Sought: the biaxial strain in the (001) plane that gives Zn3P2 (P4_2/nmc) a volume per atom of 18.296 Å³ ± 0.020 Å³. Method: PET-OMat-S+D3(BJ). Program: UPET. Calculations are available only at -1, 0, +1 and +2 %.

An initial calculation at 0 % gives 17.974 Å³.
It is known that stretching a crystal usually gives it more volume. As the value so far is too low, the search continued with +2 %. The result was 18.289 Å³.
This satisfies the tolerance for the target value 18.296 Å³, and the search ends after two runs.